We calculate the net spin moment per atom of 11 films that contain manganese one after the other with r2SCAN in VASP, until a value lies within 0.1 μB of 1.5 μB. Lattice parameters and atomic positions were fixed at the values from a PBE relaxation.

Values of density of states near the Fermi level from earlier calculations are available for all candidates and are shown in the following table.

| candidate | crystal structure | film | DOS within 0.2 eV of the Fermi level (states/eV per atom) |
|---|---|---|---|
| MnNi2Mo(001) | – | 11 Å, Mn at the surface | 1.05 |
| MnGa(110) | P4/mmm | 11.5 Å | 0.50 |
| Mg2MnAu(0001) | – | 8 Å, Mn at the surface | 0.42 |
| Mn3Al5Fe2Ge5(100) | – | 10 Å, Fe at the surface | 0.41 |
| MnFeCoPt(110) | P4mm | 8.2 Å | 0.47 |
| MnCo3(110) | Pmmm | 6.1 Å | 0.81 |
| Mn2As(001) | P4/nmm | 19.0 Å | 0.59 |
| Li2MnCoAs2(001) | P-4m2 | 18.7 Å | 0.48 |
| MnAlGe(100) | – | 10 Å, Mn at the surface | 0.39 |
| MnGaGe(100) | P4/nmm | 9.9 Å | 0.48 |
| Mn3CrB4(001) | – | 8 Å, Cr at the surface | 0.49 |

The search draws on a trend seen earlier for films that contain manganese: a higher density of states near the Fermi level mostly comes with a larger net spin moment per atom.

1. First, Mn3Al5Fe2Ge5(100) is calculated. Its net spin moment per atom is 0.8 μB.
2. Below target, so the search moves to Mn2As(001), with a higher density of states near the Fermi level (0.59 states/eV per atom), and obtains 2.1 μB.
3. From a straight line through the last two points, the target lies at a density of states near the Fermi level of about 0.51 states/eV per atom, so MnGa(110), the nearest remaining candidate at 0.50 states/eV per atom, is next and gives 1.6 μB.

This value matches the target of 1.5 μB within the tolerance, so the search ends with this crystal.